# Matching a required effective electron mass within a set of crystals that contain gallium

Aim: among 13 crystals that contain gallium, find one with an effective electron mass of 0.56 mₑ (tolerance 0.02 mₑ). Each candidate is calculated in turn with LAK, using VASP. All crystal structures had first been relaxed with PBEsol.

Band gap for each candidate, from earlier calculations:

```
candidate          band gap (eV)
AlGa6InN8 (Cm)              2.31
Ga3In4AsP6 (R3m)            1.07
GaInBP3 (P3m1)              0.69
Ga2InBN4 (Cm)               1.71
GaBiO3 (P6_3/mmc)           1.99
AlGa2In3As6 (P1)            1.16
GaCuTe2 (I-42d)             1.00
ScAlGaN3 (P3m1)             2.03
Sc2AlGaO6 (Cm)              4.85
NbGaC2 (P6_3mc)             0.44
AlGaIn2O6 (R3)              3.12
Al4Ga2P5N (P3m1)            0.49
Sc5GaIn2N8 (Cm)             1.72
```

Guide for the search: among crystals that contain gallium, the band gap and the effective electron mass have mostly risen together in earlier results, a larger band gap going with a larger effective electron mass.

Began with Ga3In4AsP6 and got 0.14 mₑ. The value is too low, so the next pick has a larger band gap. Sc2AlGaO6, with 4.85 eV, gives 0.55 mₑ. This crystal meets the target of 0.56 mₑ. Search ended after two runs.